Nb2AsP3 (Cm): the strain along [001] under uniaxial stress that gives a wanted mean nearest-neighbour distance

Question: which strain along [001] under uniaxial stress gives Nb2AsP3 (Cm) a mean nearest-neighbour distance of 2.5111 Å, to within 0.0005 Å? Runs with Quantum ESPRESSO at the PBE level settle it. We can run at -2.25, -1.5, -0.75 and 0 % and at no other setting.

The first run, at 0 %, gives 2.5163 Å. The value so far is too high. Since stretching a crystal usually moves its atoms apart, the next setting is -1.5 %, which gives 2.5108 Å. The target, 2.5111 Å, is met within tolerance, and the search ends.